**Searching crystals of three elements for a target elastic constant C12**

An elastic constant C12 of 68.7 GPa is wanted, within 3.0 GPa. The candidates are 12 crystals of three elements. Each is calculated in turn, with PBE in the unnamed code. Earlier calculations give the following values of mean nearest-neighbour distance for the candidates.

```
candidate	structure	mean nearest-neighbour distance (Å)
LiSbS3	R3c	2.51
Si5GeC4	I-4	1.96
Na3NbSe4	I-43m	2.67
MgCoO3	R-3	1.91
AgNbO3	Fd-3m	2.13
ZrHfBe10	P6/mmm	2.24
Al4Ni3Ag	R-3m	2.59
Al4CoAg	R-3m	2.44
Sn4Se3S5	R3m	2.64
ZnCdTe2	R3m	2.73
MgHgS2	P-4m2	2.50
Na3BiO4	I-42m	2.15
```

For crystals of three elements, earlier results indicate that a larger mean nearest-neighbour distance mostly goes with a lower elastic constant C12. The candidates are chosen with this in mind.

A first calculation is made for ZnCdTe2. It gives 26.1 GPa.

This is too low. So a crystal with a smaller mean nearest-neighbour distance is taken next: Al4CoAg, with 2.44 Å. It gives 69.6 GPa.

This is the crystal that was looked for, and the search ends.